### Setting the biaxial strain in the (11-20) plane for a target density in AlGaIn2O6 (R3)

Calculations with SevenNet-l3i5 in SevenNet 0.13.0 are used to find the biaxial strain in the (11-20) plane at which the density of AlGaIn2O6 (R3) comes to 6.24 g/cm³, within 0.01 g/cm³. The available runs cover -0.75, 0, +0.75 and +1.5 % and nothing in between.

Starting from 0 %, the calculation gives 6.36 g/cm³. The value so far is too high. Since stretching a crystal usually lowers its density, the next setting to try is +1.5 %, which gives 6.24 g/cm³. This lies close enough to the target to end the search.